A target surface energy among films that contain osmium

Using UPET and PET-OMat-S, the surface energy of 11 films that contain osmium is calculated one candidate at a time until a value of 1.307 J/m² within 0.060 J/m² is found. Earlier calculations give the mean nearest-neighbour distance of every candidate, as listed in the following table.

```
candidate       crystal structure    film  mean nearest-neighbour distance (Å)
OsS2(001)                    Pa-3   8.5 Å                                2.238
Ba2CaOsO6(110)              Fm-3m   6.0 Å                                2.123
ThOs2Si2(100)              I4/mmm   8.4 Å                                2.517
ScOs2(10-10)             P6_3/mmc  13.4 Å                                2.655
OsSbS(001)                 P2_1/c  11.6 Å                                2.402
ZrOs2(10-10)             P6_3/mmc  13.4 Å                                2.680
OsSe2(001)                   Pa-3   8.9 Å                                2.422
OsSi(001)                   P2_13   9.5 Å                                2.384
RuOsB4(110)                  Pmm2   4.9 Å                                1.855
HfOs2(10-10)             P6_3/mmc   9.0 Å                                2.657
Al2RhOs(110)              Heusler  12.7 Å                                2.580
```

For films that contain osmium, earlier results indicate that the surface energy is mostly higher where the mean nearest-neighbour distance is larger. Candidates are chosen accordingly. The first candidate is ZrOs2(10-10), with a calculated surface energy of 2.493 J/m². A smaller mean nearest-neighbour distance is sought because the last value is too high. The candidate OsS2(001) (2.238 Å) is taken and gives 1.274 J/m². This is the crystal that was looked for. The search is concluded after two runs.